The question is which of 15 films with (11-20) faces has an electron affinity of 2.13 eV, to within 0.07 eV. The electron affinity is calculated for one candidate at a time with CP2K 2026.2 at the PBE level. The crystal structures had previously been relaxed with PBEsol.

The table below lists the band gap of each candidate, taken from calculations carried out previously.

| candidate | crystal structure | film | band gap (eV) |
|---|---|---|---|
| Sc5Al3In2N10(11-20) | – | 8 Å, In at the surface | 0.3 |
| InBAsN(11-20) | R3m | 6.9 Å | 0.3 |
| ZnHgS2(11-20) | P3m1 | 5.9 Å | 1.9 |
| AlN(11-20) | P6_3/mmc | 9.9 Å | 2.2 |
| AlGaIn2N4(11-20) | R3m | 8.3 Å | 0.6 |
| Ge2TeSe(11-20) | R3m | 6.1 Å | 0.5 |
| Ga2AsN(11-20) | R3m | 3.6 Å | 2.1 |
| GaInSbP(11-20) | R3m | 8.5 Å | 1.0 |
| CaAlInO4(11-20) | R3m | 6.8 Å | 2.1 |
| GeSnTe2(11-20) | R3m | 8.6 Å | 0.4 |
| NaYSO(11-20) | P3m1 | 6.4 Å | 2.6 |
| Ga4C3(11-20) | R-3m | 6.7 Å | 0.8 |
| AgSbTe2(11-20) | R-3m | 4.3 Å | 0.7 |
| LiBiO3(11-20) | R-3c | 5.4 Å | 0.5 |
| In3SbAsP(11-20) | P3m1 | 4.4 Å | 1.5 |

In earlier results for films with (11-20) faces, the band gaps and electron affinities have mostly moved in opposite directions, a larger band gap usually meaning a smaller electron affinity. The selection follows this pattern. We begin with AlN(11-20), which gives 2.62 eV. This is too high, so a crystal with a larger band gap is taken next: NaYSO(11-20), whose band gap is 2.6 eV. It gives 2.09 eV. As the value lies within the tolerance of the target, this crystal is the one sought, found after two runs.